## A target bulk modulus among crystals of space group P3m1 that contain selenium

We seek, among 10 crystals of space group P3m1 that contain selenium, a crystal whose bulk modulus is 43.74 GPa, to within 0.80 GPa. Candidates are calculated one after another with PBEsol in GPAW 26.7.0. For each candidate, the formation energy is already known from previous calculations. The table below shows these values.

```
candidate,formation energy (eV/atom)
MgZnSeS,-1.041
Zn6TeSe3S2,-0.641
Mg2Hg2SeS3,-0.794
ZnHgSe2,-0.414
Cd2HgSeS2,-0.471
Cd2Hg2Te3Se,-0.276
Cd3Hg3Se5S,-0.397
Mg4TeSe3,-1.104
Mg3Zn3Se2S4,-1.061
GeSnSeS,-0.288
```

Among crystals of space group P3m1 that contain selenium, a higher formation energy has in earlier results mostly gone together with a lower bulk modulus. The search draws on this tendency. The first candidate is MgZnSeS. Its bulk modulus comes out as 59.79 GPa. The next candidate, Zn6TeSe3S2, has a higher formation energy of -0.641 eV/atom, since the last result was too high. It gives 65.66 GPa. Against the rule of thumb, Zn6TeSe3S2 lies further from the target than before. The formation energy is therefore not the only influence. The search goes on. Since the value is too high, the next candidate should have a higher formation energy. For Cd2Hg2Te3Se (-0.276 eV/atom), the result is 43.46 GPa. The tolerance is satisfied. The search ends with this crystal.